Search among 14 films that contain arsenic for an ionisation energy of 5.573 eV within 0.050 eV, calculating one candidate at a time with HSE06 in VASP. Relaxation of the structures was done earlier, with r2SCAN.

Each candidate already has a calculated band gap, listed below.

<table>
<tr><th>candidate</th><th>crystal structure</th><th>film</th><th>band gap (eV)</th></tr>
<tr><td>GaIn4As5(11-20)</td><td>R3m</td><td>8.5 Å</td><td>1.5</td></tr>
<tr><td>GaIn3Sb2As2(010)</td><td>Cm</td><td>4.4 Å</td><td>1.9</td></tr>
<tr><td>Ga2InSbAs2(100)</td><td>Imm2</td><td>6.3 Å</td><td>0.8</td></tr>
<tr><td>B5SbAs4(11-20)</td><td>R3m</td><td>6.9 Å</td><td>1.1</td></tr>
<tr><td>In5Sb2As3(100)</td><td>I-4m2</td><td>8.9 Å</td><td>1.2</td></tr>
<tr><td>Al4GaSb2As3(11-20)</td><td>R3m</td><td>4.2 Å</td><td>2.4</td></tr>
<tr><td>GaAlAs2(11-20)</td><td>R3m</td><td>8.0 Å</td><td>1.7</td></tr>
<tr><td>In2AgAsSe2(100)</td><td>I-4m2</td><td>4.3 Å</td><td>1.1</td></tr>
<tr><td>CuSiAsS(11-20)</td><td>R3m</td><td>3.8 Å</td><td>2.0</td></tr>
<tr><td>AlAs(110)</td><td>zinc blende</td><td>4.0 Å</td><td>2.7</td></tr>
<tr><td>Al3Ga2As5(11-20)</td><td>R3m</td><td>6.0 Å</td><td>0.9</td></tr>
<tr><td>In3SbAsP(010)</td><td>Imm2</td><td>6.6 Å</td><td>0.8</td></tr>
<tr><td>Sr2Au2AsP(11-20)</td><td>P-6m2</td><td>11.0 Å</td><td>0.5</td></tr>
<tr><td>KSn2AsBr2(11-20)</td><td>P-6m2</td><td>6.3 Å</td><td>0.6</td></tr>
</table>

In earlier results for films that contain arsenic, the ionisation energy is mostly higher when the band gap is larger. This is used to pick candidates. The first candidate, KSn2AsBr2(11-20), gives 4.679 eV. The result is too low, so GaAlAs2(11-20) follows, its band gap larger at 1.7 eV. Result 5.601 eV. This crystal meets the target of 5.573 eV within tolerance. Search ends.